Search log for Lu2Ge2O5 (P-3m1): which pressure gives a density of 7.890 g/cm³, with a tolerance of 0.050 g/cm³? Each point is a PET-MAD-S 1.6 calculation in UPET 0.3.1. Of all possible settings, only 0, 1.5, 3, 4.5 and 6 GPa can be used in a run.

The search starts at 0 GPa, which gives 6.674 g/cm³. With the value too low and the fact that pressure raises the density, 3 GPa is the next setting to run. It yields 7.881 g/cm³. That meets the target: 3 GPa gives 7.881 g/cm³, after two runs in total.